The question here is at which thickness of a film with (010) faces the work function of MoSi2C3 (Imm2) reaches 5.241 eV, within 0.007 eV. It is answered with PBEsol calculations in GPAW 26.7.0. For this question the available runs cover 4.8, 9.6, 14.4 and 19.2 Å only.

Starting at 19.2 Å, the calculation gives 5.215 eV. The opening run sat at the end of the available range and fell short of the target. Only one direction is left to try, so 9.6 Å follows, with a result of 5.240 eV. The result lies within the allowed deviation from the target, so the search ends after two runs.